# The strain along [010] under uniaxial stress that gives TiNbW2O8 (Pmmm) a chosen mean nearest-neighbour distance

For TiNbW2O8 (Pmmm), the mean nearest-neighbour distance depends on strain along [010] under uniaxial stress. The aim is a value of 1.9981 Å, within 0.0007 Å. The calculations are done with r2SCAN in VASP. The settings at which a calculation may be performed are restricted to 0, +1, +2 and +3 %.

The search begins at 0 %. There the value is 1.9843 Å. So far the result was too low. It is known that stretching a crystal usually moves its atoms apart. That pointed to +2 % as the next setting. The run gave 1.9943 Å. The last two runs give a straight line. That line hits the target at roughly +2.8 %. So the next run is at +3 %. It yields 1.9984 Å. The target is 1.9981 Å, and this is within the tolerance. We stop here.